**Finding the pressure that gives Mo4Se7S (Cm) a chosen volume per atom**

For Mo4Se7S (Cm), the goal is a volume per atom of 18.390 Å³, with a tolerance of 0.040 Å³. The setting to vary is the pressure, and each run is a PET-OMAD-S+D3(BJ) calculation in UPET. The available runs cover 0, 1, 2, 3 and 4 GPa and nothing in between.

A first run at 2 GPa returns 17.899 Å³.

It is known that pressure lowers the volume per atom. With the current value too low, the search moves to 0 GPa and obtains 18.385 Å³.

This result falls inside the tolerance, and the search stops here.